Setting the maximum zone-centre phonon frequency without LO shift of Al3Ni (Pmmm) through the biaxial strain in the (001) plane

Goal: the biaxial strain in the (001) plane at which Al3Ni (Pmmm) has a maximum zone-centre phonon frequency without LO shift of 355.7 cm⁻¹, within 1.0 cm⁻¹. Calculations with EAM in LAMMPS. Runs are possible only at -1.6, -0.8, 0, +0.8 and +1.6 %.

At −0.8 % the result is 363.9 cm⁻¹.
Above target, direction unknown. Second run at +0.8 %: 376.4 cm⁻¹.
The last two points, joined by a straight line, give about −1.85 %. Closest available is −1.6 %, giving 355.3 cm⁻¹.
That meets the target of 355.7 cm⁻¹ within tolerance after three runs. Search complete.